## Finding the strain along [001] under uniaxial stress at which WMoN2 (Pmm2) reaches a target volume per atom

This search varies the strain along [001] under uniaxial stress for WMoN2 (Pmm2) until its volume per atom comes within 0.009 Å³ of 9.892 Å³. Each run uses PBEsol in VASP 6.6.1. Runs are possible only at -3.6, -2.4, -1.2 and 0 %.

At −1.2 %, the first result is 9.958 Å³. The current result is too high. It is known that stretching a crystal usually gives it more volume. This points to −2.4 %, which gives 9.897 Å³. The value falls within the tolerance. No further run is needed.